This section looks for the biaxial strain in the (110) plane at which the volume per atom of CdZnS2 (P-4m2) comes to 22.26 Å³ (to within 0.02 Å³). The calculations use Stillinger-Weber in LAMMPS. Runs are possible at -1, -0.5, 0, +0.5 and +1 % and at no other settings.

We begin at -0.5 %, which gives 22.04 Å³.

The current value is too low. It is known that stretching a crystal usually gives it more volume, so the appropriate next step is +0.5 %, for which the value is 22.27 Å³.

That is close enough to the target to count, and the search ends here.